# Finding the pressure at which CuAu2Sn (Heusler) has the desired Fermi velocity

Calculations with rev-vdW-DF2, run in CP2K 2026.2, are used to find the pressure that gives CuAu2Sn (Heusler) a Fermi velocity of 9.050 ×10⁵ m/s within 0.010 ×10⁵ m/s. The runs are restricted to the settings 0, 2, 4 and 6 GPa. Intermediate values cannot be computed.

The initial run at 0 GPa gives a value of 8.833 ×10⁵ m/s. The first value, obtained at the extreme setting, falls short of the target. Only one side is left open, and the next run, with 4 GPa, gives 8.919 ×10⁵ m/s.

Moving in the same direction, the next run is made at 6 GPa, since the last step fell short. The result is 9.054 ×10⁵ m/s. This value meets the tolerance, and no further runs are needed. Interpolating between the runs gives about 5.94 GPa for a value of exactly 9.050 ×10⁵ m/s.